**Finding a crystal with a set mean nearest-neighbour distance among crystals of space group P-3m1**

The question was which of 12 crystals of space group P-3m1 has a mean nearest-neighbour distance of 2.602 Å, within 0.040 Å. We calculated the mean nearest-neighbour distance for one candidate at a time with r2SCAN in VASP 6.6.1. The table below gives the known mean atomic mass of each candidate.

```
candidate,mean atomic mass (u)
Hf2As2S,107.78
SrAl2C2,33.12
HgPt2Te3,162.26
SrCaO2,39.92
Ba3Hf2TiO9,64.06
Bi2SbSe3,129.44
GaTlAg2O4,69.23
Cs3SnPb2I9,138.26
SiCO4,17.35
Ta3Nb3P4C2,80.79
Hf2TeN2,102.52
AlGaRh2,75.63
```

Earlier results for crystals of space group P-3m1 showed that those with a higher mean atomic mass mostly have a larger mean nearest-neighbour distance. This guided the choice of candidates.

We started with Bi2SbSe3, which gave 3.025 Å. Too high. The next candidate, Ta3Nb3P4C2, had a lower mean atomic mass of 80.79 u and came out at 2.385 Å. Following a straight line through the last two points, we aimed for a mean atomic mass of about 97.29 u. The nearest remaining crystal, Hf2TeN2 at 102.52 u, gave 2.332 Å. For Hf2TeN2, the value moved away from the target, which showed that the mean atomic mass was not the only factor. We carried on with the search. Since the result was too low, we chose Hf2As2S, with a higher mean atomic mass (107.78 u). Its result was 2.613 Å. This crystal met 2.602 Å, which ended the search after four runs.